## A search among crystals of space group P-6m2 for a given electronic permittivity

We searched among 9 crystals of space group P-6m2 for one with an electronic permittivity of 4.016, within 0.100, calculating the electronic permittivity with LDA in VASP 6.6.1 for one candidate at a time. The candidates and their minimum direct gap, taken from earlier calculations, are summarised in the following table.

```
candidate	minimum direct gap (eV)
Ca2TeS	2.51
Na3ICl2	2.28
ScAlN2	1.93
Sr2IBr3	2.92
Rb3ICl2	3.23
NaZnCO3F	2.11
InAlN2	1.53
Sc2AlGaO6	3.52
GaAlN2	2.07
```

For crystals of space group P-6m2, a larger minimum direct gap has mostly been found alongside a lower electronic permittivity in earlier results, which informed the order in which candidates were examined. For the first candidate, GaAlN2, we obtain an electronic permittivity of 5.390. As the value lies above the target, the search continued with Ca2TeS, which has a larger minimum direct gap of 2.51 eV and gives 4.759. A straight line through the last two results puts the target at a minimum direct gap of about 3.03 eV. Of those left, Sr2IBr3 comes nearest (2.92 eV), and it gives 2.854. The search does not yield a crystal with the desired properties. On the basis of the results already in hand and the rule that directed the choice of candidates, such a crystal would have a minimum direct gap from 2.51 eV to 2.92 eV, but none of the untried candidates lies in this range. The nearest approach to it came from Ca2TeS, with 4.759.